Target: a bulk modulus of 182.6 GPa, within 6.0 GPa, among 12 crystals of space group R-3m. Method: PET-OMat-S in UPET, one candidate per run.

The table below summarises the mean nearest-neighbour distance for each candidate, taken from earlier calculations.

| candidate | mean nearest-neighbour distance (Å) |
|---|---|
| Sc3N2 | 2.2068 |
| Al2AsP | 2.5659 |
| Zr3Hf3N8 | 2.1317 |
| Ta4NbC5 | 2.2328 |
| Co2Ni3O5 | 2.1223 |
| MnFe2Ni12Pt | 2.5053 |
| Co3Pd2Si10 | 2.3429 |
| Mg3AlSi8 | 2.5199 |
| BaSnS2 | 3.0558 |
| As | 2.5595 |
| Sc5Al2N7 | 2.1900 |
| Ba2PI | 3.3510 |

For crystals of space group R-3m, earlier results suggest that the mean nearest-neighbour distance and the bulk modulus mostly move in opposite directions. Candidates with a larger mean nearest-neighbour distance are therefore expected to have a lower bulk modulus.

Starting with Ta4NbC5, the calculated bulk modulus is 310.4 GPa. The result lies above the target, which points to a larger mean nearest-neighbour distance. The next candidate is Al2AsP, with 2.5659 Å, and it gives 96.2 GPa. The straight line through the two latest results reaches the target at a mean nearest-neighbour distance near 2.4315 Å, so MnFe2Ni12Pt, at 2.5053 Å the nearest remaining choice, is calculated next. It gives 182.7 GPa. This crystal is the one that was looked for, so the search ends here.